Target ionisation energy within a set of sheets that contain antimony

Using PBE in SIESTA, we calculate the ionisation energy of 8 sheets that contain antimony one by one until one reaches 5.32 eV within 0.06 eV.

For each candidate, the band gap from earlier calculations is listed below.

```
candidate   band gap (eV)
Sb2TeSe2             0.78
BSb                  0.41
BiSbI6               2.34
GeSnSb4Te8           0.59
Sb2Se3               0.61
Sb2Te3               0.72
BiSbSe3              0.66
BiSbBr6              2.56
```

In earlier results for sheets that contain antimony, the ionisation energy is mostly higher where the band gap is larger. This is used to pick candidates.

Run 1, BSb: 4.49 eV.

The result is below the target, so the next candidate has a larger band gap. Sb2TeSe2, at 0.78 eV, gives 5.56 eV.

The last two results, joined by a straight line, point to a band gap near 0.70 eV. Among those left, Sb2Te3 at 0.72 eV is closest, and it gives 5.00 eV.

With all three runs done, the search has not reached its target of 5.32 eV. The band gap sought should fall between 0.72 eV and 0.78 eV, as the results and the search rule indicate, but the untried candidates all lie outside that range. The closest value, 5.56 eV, belongs to Sb2TeSe2.